This entry records a search for the pressure at which TiTaC2 (P4/mmm) has a mean nearest-neighbour distance of 2.1697 Å, to within 0.0020 Å. All runs use PBEsol in VASP. No settings other than 0, 5, 10 and 15 GPa could be computed in this series.

The initial run at 0 GPa returned 2.1802 Å. The present result is too high, and because pressure usually brings the atoms closer together, the appropriate side of the range is clear. The next run, at 5 GPa, returned 2.1691 Å.

This result falls within the accepted tolerance around the target of 2.1697 Å. No further setting was tested. Interpolation between the runs places exactly 2.1697 Å near 4.73 GPa.